## C-axis lattice thermal conductivity at 300 K of BeSO4 (I-4) as a function of pressure

The target is a c-axis lattice thermal conductivity at 300 K of 22.83 W/(m K) for BeSO4 (I-4), within 0.50 W/(m K). To find the pressure that gives it, runs with PET-MAD-S 1.6 in UPET were made. Runs are restricted to 0, 1.5, 3 and 4.5 GPa, and no intermediate settings can be computed.

The search begins at 0 GPa, which gives 14.74 W/(m K).

A value that is too low, from a first run at an extreme setting, leaves settings on one side only. Next in line was 3 GPa, which gave 21.18 W/(m K).

Right direction, not far enough. Going further, to 4.5 GPa, gives 23.89 W/(m K).

No setting reaches the target. The results for the neighbouring settings 3 GPa and 4.5 GPa lie on either side of 22.83 W/(m K), but neither is within the tolerance. Closest is 4.5 GPa, at 23.89 W/(m K). A straight line between the two results crosses 22.83 W/(m K) at about 3.9 GPa.